## A target minimum direct gap among crystals that contain strontium

The task is to identify which of 8 crystals that contain strontium reaches a minimum direct gap of 2.547 eV within 0.100 eV. Calculations with PBE+D3(BJ) in VASP treat one candidate at a time. The structures were taken from an earlier relaxation with PBEsol.

The candidates and their known mean atomic mass are listed in the table below.

```
candidate,structure,mean atomic mass (u)
BaSrZn2S2O2,Amm2,56.48
SrCa2F6,P-3m1,31.31
Sr3SiS,P3m1,64.60
SrCdSbF,P4/nmm,85.20
SrMg2Bi2,P-3m1,110.84
BaSrPI,R3m,95.71
SrMgO2,Pnma,35.98
SrLi4N2,I4_1/amd,20.48
```

Within crystals that contain strontium, earlier results link a higher mean atomic mass to a smaller value of minimum direct gap in most cases. The candidates are chosen accordingly.

The search starts with SrMgO2, whose minimum direct gap comes out as 3.148 eV. Too high a value calls for a higher mean atomic mass, so BaSrZn2S2O2 (56.48 u) follows. It gives 2.494 eV. With this result the search for a crystal matching 2.547 eV is complete.